## Which of the crystals of space group Pnma has the wanted density of states near the Fermi level

One candidate at a time, WC calculations in SIESTA 5.4.2 give the density of states near the Fermi level of 9 crystals of space group Pnma until one reaches 0.493 states/eV per atom, within 0.006 states/eV per atom. These calculations used structures already relaxed with PBEsol. The mean atomic mass is already known for every candidate:

| candidate | mean atomic mass (u) |
|---|---|
| PdSi | 67.3 |
| NbP | 61.9 |
| AlAu | 112.0 |
| TiSi | 38.0 |
| PdB | 58.6 |
| NiSi | 43.4 |
| TiB | 29.3 |
| PtSi | 111.6 |
| NiGe | 65.7 |

Earlier results for crystals of space group Pnma show that a higher mean atomic mass mostly goes with a lower density of states near the Fermi level. This guides the choice.

A first run on NiGe returns a density of states near the Fermi level of 0.300 states/eV per atom. To bring the value up, the next candidate has a lower mean atomic mass: TiB (29.3 u). It returns 0.493 states/eV per atom. Done in two runs: this crystal is the one that was looked for.